### Finding the pressure at which Ni5Ge3 (C2/c) reaches a target density

The density of Ni5Ge3 (C2/c) depends on the pressure. Using PBEsol in VASP 6.6.1, we search for the setting that brings it to 9.38 g/cm³, within 0.04 g/cm³. Runs are available at 0, 5, 10, 15 and 20 GPa and at no other settings.

Starting at 0 GPa, the value comes out as 8.85 g/cm³. It is known that pressure raises the density. With the present value too low, the search therefore continues with 10 GPa, and the result is 9.29 g/cm³. Since the previous step did not go far enough, the search continues at 15 GPa, with the result 9.49 g/cm³. The settings 10 GPa and 15 GPa are neighbours, and the target of 9.38 g/cm³ lies between their results, but neither result is within the tolerance. The closer of the two is 10 GPa, with 9.29 g/cm³. A straight line between the two results reaches the target at about 12.3 GPa.